# Crystals that contain lithium: picking a crystal with the desired maximum atomic spin moment

There are 9 crystals that contain lithium to choose from, and the goal is a maximum atomic spin moment of 4.1 μB within 0.2 μB. Candidates are calculated in turn with PBEsol in GPAW. Earlier calculations already provide the volume per atom of all candidates:

```
candidate     structure  volume per atom (Å³)
LiFeAs           P4/nmm                  14.2
Li2VSe2           P-4m2                  20.8
NaLiMn3Te4           Cm                  27.4
Li2CoSe2          P-4m2                  19.2
Li4Fe4SbAsP2       I4mm                  14.4
Li3LaMn2         P6/mmm                  18.8
Li4MnF7           F-43m                  12.3
KLiMnS2           I-4m2                  20.9
Li4VH4             I4/m                   9.4
```

Earlier results for crystals that contain lithium show that those with a larger volume per atom mostly have a larger maximum atomic spin moment. That guides the choice of the next candidate.

Starting with Li3LaMn2, the calculated maximum atomic spin moment is 3.4 μB. The result is below the target, so I moved to a crystal with a larger volume per atom, namely Li2VSe2 at 20.8 Å³. It gives 2.4 μB. The result for Li2VSe2 moved away from the target, against the rule of thumb, so the volume per atom is not all that matters here. The search goes on. To bring the value up, the next candidate has a larger volume per atom: NaLiMn3Te4 (27.4 Å³). The result is 4.1 μB. That is within the tolerance, so this crystal is the one being looked for.